In this section, the biaxial strain in the (001) plane was sought at which the band gap of Ga2SbAs (P-4m2) reached 0.24 eV to within 0.01 eV. The runs were made with r2SCAN in GPAW. Calculations could be performed at -2.4, -1.2, 0 and +1.2 %, and at these settings alone.

The first run, at 0 %, gave 0.31 eV. As the result lay above the target and the direction was not yet known, a second run was made at −1.2 %. This gave 0.35 eV. A straight line through the two most recent runs met the target at roughly +2.1 %. Since +1.2 % was the nearest available setting, it was taken next. It gave 0.24 eV. It fell within the tolerance, so the search stopped at this point.